### Adjustment of number of layers to reach a set ionisation energy for LiHO (P4/nmm)

The aim was to find the number of layers at which the ionisation energy of LiHO (P4/nmm) reached 5.281 eV, within 0.010 eV. This was determined by calculations with r2SCAN+D4 in VASP. Before these calculations, all structures had been relaxed using r2SCAN+D3(BJ). Calculations could be carried out only at 1, 2, 3 and 5 layers.

A first calculation at 3 layers yielded 5.221 eV.

With the result too low and no direction yet known, the next run was placed at 2 layers. It gave 5.285 eV. This lay within the tolerance, and no further settings were tried.